# Finding the biaxial strain in the (100) plane at which ScAl3O6 (Cm) reaches a target effective hole mass

Goal: find the biaxial strain in the (100) plane that gives ScAl3O6 (Cm) an effective hole mass of 5.27 mₑ, to within 0.02 mₑ. Method: mBJ in VASP 6.6.1. Before these calculations, the structures had been relaxed with r2SCAN. The available settings are 0, +1.2, +2.4 and +3.6 %. No other values can be run.

At +1.2 %, the first run gives 5.19 mₑ. That is below the target. A single run cannot tell the direction, so we also try 0 %. It gives 5.05 mₑ. A straight line through the last two runs reaches the target at about +1.9 %. The nearest available setting is +2.4 %. It gives 5.28 mₑ. Close enough. The search stops after three runs.

The table sums up the runs. The rows follow the order of calculation.

| strain (%) | hole mass (mₑ) |
|---|---|
| 1.2 | 5.19 |
| 0 | 5.05 |
| 2.4 | 5.28 |